### Finding a crystal with a set transverse speed of sound among crystals that contain oxygen

The goal is a transverse speed of sound of 3.05 km/s, to within 0.06 km/s, among 12 crystals that contain oxygen. Candidates are calculated one after another with PET-OMAD-S in UPET 0.3.1.

For all candidates, the mean atomic mass is known in advance:

| candidate | mean atomic mass (u) |
|---|---|
| SnO2 (Pa-3) | 50 |
| BaO2 (I4/mmm) | 56 |
| LuBi2IO4 (P4/mmm) | 98 |
| CO2 (P4_32_12) | 15 |
| SrSb2O6 (P-31m) | 47 |
| LaYV2O8 (I-4m2) | 38 |
| W2S5O (I4/mmm) | 68 |
| Ti3Mo3C2O4 (P-3m1) | 43 |
| Sr6ZrO8 (Fm-3m) | 50 |
| NaMoSO (R3m) | 42 |
| AlInO3 (P6_3/mmc) | 38 |
| LaNbO4 (C2/c) | 49 |

The mean atomic mass serves as a guide here, since earlier results for crystals that contain oxygen show that a higher mean atomic mass mostly comes with a lower transverse speed of sound. The calculation for AlInO3, the first candidate, yields 3.96 km/s. Too high, so next comes a crystal with a higher mean atomic mass: BaO2, at 56 u. It gives 2.60 km/s. The result is below the target. We move to a lower mean atomic mass and take LaNbO4 (49 u), which gives 2.44 km/s. LaNbO4 gives a result further from the target than its mean atomic mass would suggest. The mean atomic mass is not all that counts, and the search goes on. Since that is too low, NaMoSO, with a lower mean atomic mass of 42 u, is next. Result: 3.09 km/s. It meets the target 3.05 km/s, and the search ends with this crystal.